## Which biaxial strain in the (0001) plane gives GeTe (R3m) the wanted band gap

This entry looks for the biaxial strain in the (0001) plane at which GeTe (R3m) has a band gap of 0.48 eV, within 0.02 eV. The runs use r2SCAN in GPAW 26.7.0. The choice of setting is limited to -2, -1, 0, +1 and +2 %.

The search starts at +1 %. The result there is 0.63 eV. The result is too high. With only one point, the direction is unknown. A second run at -1 % gives 0.49 eV. This is within the tolerance of the target. The search ends.